Which of 10 crystals of two elements has a Debye temperature of 563 K, within 10 K? We calculate the Debye temperature with HISS in the unnamed plane-wave code, one candidate after another. The table below lists the known mean atomic mass of every candidate.

| candidate | structure | mean atomic mass (u) |
|---|---|---|
| Au3N | ReO3 type | 151 |
| In2Rh | antifluorite | 111 |
| NiGe2 | fluorite | 68 |
| Al2Ru | Cmcm | 52 |
| AlAg | WC type | 67 |
| NbAu3 | P4/mmm | 171 |
| ScCo | CsCl type | 52 |
| In2Pd | antifluorite | 112 |
| TaPd | R-3m | 144 |
| Pt3Re | I4/mmm | 193 |

Earlier results establish a rule that holds for crystals of two elements: as the mean atomic mass rises, the Debye temperature mostly falls. This rule steers the search. The search starts at In2Rh, whose Debye temperature is 235 K. We continue with Al2Ru, whose mean atomic mass is lower at 52 u, because the last result is too low. This yields 558 K. The result matches the target within the tolerance, which identifies this crystal as the one sought.